# Shear strain between [11-20] and [0001] as a means of adjusting the Fermi velocity of WN (WC type)

The question was at which shear strain between [11-20] and [0001] the Fermi velocity of WN (WC type) comes to 6.86 ×10⁵ m/s, within 0.03 ×10⁵ m/s. We answered it with PBEsol calculations in Quantum ESPRESSO. The accessible settings are restricted to 0, +1.8, +3.6 and +5.4 %.

A first calculation at 0 % yielded 7.35 ×10⁵ m/s. The search began at an extreme setting. That run gave a value above the target. All remaining candidates therefore lie on one side. The next run, at +3.6 %, gives 7.07 ×10⁵ m/s. From the last two runs, a linear estimate puts the target at about +6.3 %. The run at the nearest setting, +5.4 %, yielded 6.84 ×10⁵ m/s. This meets the tolerance. In total, the search required three runs.